The task is to find, among 12 crystals that contain titanium, one with a formation energy of -0.76 eV/atom within 0.10 eV/atom. Candidates are calculated one after another using PBE in Quantum ESPRESSO 7.5.

Earlier calculations have already provided the mean nearest-neighbour distance for all the candidates, which are listed here.

| candidate | structure | mean nearest-neighbour distance (Å) |
|---|---|---|
| Ti4W2CN | P-3m1 | 2.291 |
| TiAu3 | I4/mmm | 2.862 |
| HfTiO4 | P4/mmm | 2.134 |
| Ti2N2O | Cc | 1.886 |
| TiCoSi | P-62m | 2.414 |
| Ti3Pd2PtGe3 | Amm2 | 2.576 |
| Zr2HfTiSi4 | Pmm2 | 2.678 |
| TiReB | Fmmm | 2.346 |
| Ti3Al5 | Pmmm | 2.763 |
| Ti2NbN3 | I4/mmm | 2.113 |
| KLaTi2O6 | Amm2 | 2.068 |
| Sr2HfTiO6 | P4mm | 2.097 |

Earlier results for crystals that contain titanium show that those with a larger mean nearest-neighbour distance mostly have a higher formation energy, and we use this to guide the choice.

First, TiAu3 is calculated, giving a formation energy of -0.30 eV/atom.

Since the value is too high, we try Ti3Al5, whose mean nearest-neighbour distance is smaller at 2.763 Å. The result is -0.42 eV/atom.

From a straight line through the two most recent results, we need a mean nearest-neighbour distance of about 2.482 Å. TiCoSi, with 2.414 Å, is the closest of the remaining candidates and gives -0.79 eV/atom.

This is the crystal we were looking for, so the search stops here.